A hunt through crystals of 5 elements for a target formation energy

Out of 14 crystals of 5 elements, which one comes to a formation energy of −0.66 eV/atom, within 0.10 eV/atom? We check the candidates one after another with PBEsol in VASP. To guide the search, the mean atomic mass of each candidate is listed below:

| candidate | structure | mean atomic mass (u) |
|---|---|---|
| ZrHf2BCN | Pc | 80.8 |
| GaAgHg2SeS3 | Cm | 94.2 |
| ZrHfSnPbO6 | F-43m | 69.2 |
| YAl2Ga2InSb6 | Cm | 94.0 |
| K2MnCdCu2S4 | P-4m2 | 50.1 |
| Zn2Cd2GeSnO8 | Pmm2 | 48.2 |
| Zn3Cd3Te2Se3S | Cm | 88.1 |
| Zr4In2FeCo2Ni | Amm2 | 82.7 |
| Al2Ga2SbAs2P | Cm | 62.0 |
| MgCd4HgSeS5 | Cm | 76.2 |
| AlGaIn2BSb5 | C2 | 94.6 |
| Al2GaBSb3N | Amm2 | 64.2 |
| ZrHfTiVO8 | Pm | 41.4 |
| Rb2BaMgP2O8 | P-3m1 | 37.3 |

Previous results give us a rule of thumb for crystals of 5 elements. When their mean atomic mass is higher, their formation energy is mostly higher too, and this guides the choice.

First up is Al2GaBSb3N, and its formation energy is 0.02 eV/atom.

That is too high, so the next pick has a lower mean atomic mass: K2MnCdCu2S4, at 50.1 u. It gives −0.68 eV/atom.

K2MnCdCu2S4 meets the target with −0.68 eV/atom, after two runs.